### Picking out one of the crystals that contain aluminium by its density

Out of 11 crystals that contain aluminium, which one has a density of 3.43 g/cm³, within 0.20 g/cm³? We calculate density one candidate at a time with PBE in CP2K.

What we do know up front is the mean atomic mass of every candidate:

```
candidate     structure  mean atomic mass (u)
AlCu2Sb          Pmn2_1                  69.0
AlGa3P2N2          P3m1                  40.8
Al2Ga3Sb4As          Cm                  82.5
Al3RhIr2         P4/mmm                  94.7
AlInSe3             R3c                  75.7
Al3Ga2Sb3As2         Cm                  73.6
Al3Ga2InP6         P31m                  43.4
Al4Ni3Rh          Im-3m                  48.4
Sc3AlN4           P-43m                  27.2
HfAl2PbO6          Imm2                  53.6
AlGa7Sb2As6          R3                  75.5
```

Earlier results for crystals that contain aluminium show that those with a higher mean atomic mass mostly have a higher density. We can use that to guide the choice.

Our first calculation is for AlGa3P2N2, and it gives 4.25 g/cm³.

Since the result is above the target, we pick Sc3AlN4 with its lower mean atomic mass of 27.2 u. That gives 3.34 g/cm³.

That's within the tolerance of the target, so we have found our crystal.